**Selecting one of the point defects in crystals that contain arsenic by its change in volume per atom**

Among 11 point defects in crystals that contain arsenic, I looked for one with a change in volume per atom of 1.54 % (within 0.10 %), calculating candidates one by one with LDA in GPAW.

From earlier calculations, the distance to the site's neighbours is already available for all candidates:

| candidate | crystal structure | defect | mean distance to neighbours (Å) |
|---|---|---|---|
| AlGaIn2As4 | Pmm2 | Sn-doped, cell of 32 atoms | 2.65 |
| AlGa3As2P2 | Pm | 16.7% Si, +1.6% biaxial strain in the (001) plane | 2.34 |
| Al4GaAs5 | Imm2 | 20% Ge | 2.47 |
| AlIn5As6 | P3m1 | Pb-doped, cell of 36 atoms | 2.72 |
| Cd2AsBr | R3m | Ga-doped, cell of 28 atoms | 2.39 |
| Si3As4 | P-43m | Sn-doped, cell of 28 atoms | 2.58 |
| AlGaInAs3 | Pmm2 | Ge-doped, cell of 24 atoms | 2.48 |
| Al2Ga2As3P | Pm | 16.7% Si | 2.40 |
| Al6As5P | Cm | Sb-doped, cell of 24 atoms | 2.56 |
| AlAs | wurtzite | 5.56% Pb | 2.72 |
| AlGa2InAs4 | Cm | Sn-doped, cell of 32 atoms | 2.61 |

For point defects in crystals that contain arsenic, previous results indicate that the distance to the site's neighbours and the change in volume per atom tend to rise together: where the distance to the site's neighbours is larger, the change in volume per atom is mostly larger as well. This informs the order of candidates. For the first candidate, Al2Ga2As3P with 16.7% Si, the change in volume per atom comes out as -0.15 %. That is too low, so the next candidate should have a larger distance to the site's neighbours: Sn-doped Si3As4, at 2.58 Å. It gave 1.58 %. The result agrees with 1.54 %, which identifies this crystal as the one sought.